### Target elastic constant C33: candidates among crystals that contain magnesium

Which of 12 crystals that contain magnesium has an elastic constant C33 of 77 GPa, within 9 GPa? We calculate the elastic constant C33 one candidate at a time with SevenNet-l3i5 in SevenNet.

The table lists the formation energy for each candidate, taken from earlier calculations.

| candidate | structure | formation energy (eV/atom) |
|---|---|---|
| MgZnCd2S4 | P3m1 | -0.8560 |
| MgGa3InCdO8 | R3m | -1.8010 |
| MgSiAs2 | I-42d | -0.3142 |
| Mg3Cu2O5 | I4/mmm | -1.7962 |
| Ca6MgTl | R-3m | -0.0857 |
| MgPbSeS | P4/mmm | -0.7693 |
| MgTiInC | P-6m2 | -0.2396 |
| Mg6TeS5 | P3m1 | -1.2995 |
| MgSiN2 | P3m1 | -0.8530 |
| MgBeGe2As4 | I-4 | -0.2012 |
| MgPbSb4O12 | P-31m | -1.5700 |
| Mg8ZnCdO10 | R-3m | -2.3761 |

For crystals that contain magnesium, earlier results link a higher formation energy to a lower elastic constant C33 in most cases. Candidates are picked with this in mind. We begin with MgTiInC, which gives 105 GPa. Too high. The next choice is Ca6MgTl, whose formation energy of -0.0857 eV/atom is higher, and its result is 41 GPa. The straight line through the last two results reaches the target at a formation energy of about -0.1723 eV/atom. Next is MgBeGe2As4, whose formation energy of -0.2012 eV/atom is nearest, and the result is 83 GPa. With this, the crystal that was looked for is found.